The search concerns 10 crystals of space group P2/m that contain fluorine. The aim is to find one with a band gap of 0.9 eV ± 0.2 eV, calculating the candidates one at a time with PBEsol in VASP.

The mean atomic mass of each candidate is already known and is listed below.

```
candidate  mean atomic mass (u)
VCuI2F                       77
RbY2AgF8                     44
La4H2N3F                     62
NaLi2F3                      16
Mg3CdF8                      28
Ag4OF                        78
LiVI2F                       66
LiCrF4                       22
MnNi3F8                      32
AlSbP2F2                     41
```

Among crystals of space group P2/m that contain fluorine, a higher mean atomic mass has mostly gone with a smaller band gap in earlier results. The choice of candidates follows this.

1. The calculation for LiCrF4, the first candidate, yields 1.4 eV.
2. To bring the value down, a candidate with a higher mean atomic mass is taken: Mg3CdF8, at 28 u. The result is 4.7 eV.
3. The result for Mg3CdF8 moved away from the target, against the rule of thumb. The mean atomic mass is evidently not all that counts. The search continues. A value above the target calls for a higher mean atomic mass. The choice is La4H2N3F, whose mean atomic mass is 62 u, and its result is 0.9 eV.

The target was 0.9 eV. This crystal meets it within the tolerance, so the search stops here.